Which shear strain between [110] and [001] puts the mean nearest-neighbour distance of Si (diamond) at 2.336 Å, allowing 0.001 Å either way? Runs with r2SCAN in VASP provide the answer. The calculations could be run only at 0, +1.8, +3.6 and +5.4 %.

The first run, at 0 %, gives 2.356 Å.

Starting at one end of the range gave a value above the target. The search can now only go in one direction. It continues with +1.8 %. The result there is 2.346 Å.

Drawing a straight line through the last two results points to about +3.6 %. The closest setting we can use is +3.6 %. It gives 2.336 Å.

It lies within the tolerance of the target. No further run is needed.